**Finding a target minimum direct gap among crystals that contain boron**

We look for a crystal with a minimum direct gap of 3.2 eV within 0.1 eV among 15 crystals that contain boron. Each candidate gets its own SCAN calculation in GPAW 26.7.0. The structures come from a prior relaxation with r2SCAN.

For each candidate, the mean atomic mass is already known:

| candidate | mean atomic mass (u) |
|---|---|
| GaBP2 (P3m1) | 35.62 |
| AlIn2BN4 (Pm) | 40.43 |
| CuBSeS (P-4) | 46.35 |
| K2GaBO4 (F-43m) | 27.84 |
| B6O (R-3m) | 11.55 |
| BBr3 (P6_3/m) | 62.63 |
| Sc2AlBN4 (Pm) | 22.97 |
| GaBSbAs (R3m) | 69.30 |
| Al5BN6 (P3m1) | 19.15 |
| GaB3P4 (Cm) | 28.26 |
| YGa2BN4 (P3m1) | 36.90 |
| Ga2InBN4 (P3m1) | 40.14 |
| GaBN2 (P3m1) | 27.14 |
| ScAl2B5As8 (Cm) | 47.02 |
| ScAl2B5N8 (Cm) | 16.56 |

To choose candidates, we use a trend from earlier results: among crystals that contain boron, a higher mean atomic mass mostly comes with a smaller minimum direct gap.

We start with ScAl2B5As8, which gives 0.4 eV. That is too low, so we take a crystal with a lower mean atomic mass: ScAl2B5N8, with 16.56 u. It gives 3.2 eV. The result satisfies the target 3.2 eV, so the search ends here. It takes two runs.